## Finding a crystal with a given mean nearest-neighbour distance among crystals of three elements

Target: a mean nearest-neighbour distance of 2.733 Å, within 0.030 Å, from a pool of 12 crystals of three elements. Each run covers one candidate, using PBEsol in VASP.

Each candidate's mean atomic mass is known beforehand and given below.

\begin{tabular}{lrr}
\hline
candidate & structure & mean atomic mass (u) \\
\hline
Pb2HN & R-3m & 107.35 \\
MgCd4O5 & I-4m2 & 55.39 \\
Hg4Te3Se & I-42m & 158.02 \\
Zr3Cu4Pd & Im-3m & 79.28 \\
CaNiCl5 & C2/c & 39.43 \\
ZrSi5C6 & P3m1 & 25.31 \\
ScAuSi & half-Heusler & 90.00 \\
Rb4CrS4 & P-43m & 58.01 \\
Mn2CdO4 & I4\_1/a & 40.90 \\
RbTlO & P4/nmm & 101.95 \\
KSnI3 & cubic perovskite & 107.70 \\
TiAg4S4 & I-42m & 67.51 \\
\hline
\end{tabular}

For crystals of three elements, earlier results mostly pair a higher mean atomic mass with a larger mean nearest-neighbour distance. Candidates are picked with this in mind.

The first candidate is MgCd4O5, with a mean nearest-neighbour distance of 2.135 Å. Below target, so we choose a higher mean atomic mass. KSnI3 (107.70 u) gives 3.324 Å. A straight line through the last two results puts the target at a mean atomic mass of about 81.70 u. Of the candidates left, Zr3Cu4Pd comes nearest with 79.28 u, and it gives 2.738 Å. Here the search ends, since this is the crystal that was looked for.